**The mean nearest-neighbour distance of crystals of space group P4/nmm and the search for a target value**

Search over 10 crystals of space group P4/nmm for a mean nearest-neighbour distance of 2.834 Å within 0.020 Å. Method: PBEsol in VASP 6.6.1, one candidate per run.

Already available for all candidates is the mean atomic mass:

```
candidate	mean atomic mass (u)
CaLa	89.49
SrMnPb2	139.24
ZrNiGe2	73.79
SrZnAsF	61.73
TiCu	55.71
TiGeSb	80.75
Na2ScBiSb	84.34
CoNi	58.81
CaZnAsF	49.84
ZrNbC2	52.04
```

Earlier results for crystals of space group P4/nmm show that those with a higher mean atomic mass mostly have a larger mean nearest-neighbour distance. This guides the choice. First: ZrNiGe2, giving 2.553 Å. Too low, hence CaLa, with mean atomic mass 89.49 u, which is higher. It gives 3.632 Å. A straight line through the last two results puts the target at a mean atomic mass of about 77.88 u. Nearest among those left is TiGeSb (80.75 u), which gives 2.718 Å. Linear estimate from the last two results: mean atomic mass about 81.86 u. Closest remaining: Na2ScBiSb at 84.34 u, result 3.043 Å. The search closes without a find. Between 80.75 u and 84.34 u, where the results and the guiding rule put the mean atomic mass of the wanted crystal, there is no untried candidate. Of all results, the one for TiGeSb came closest, at 2.718 Å.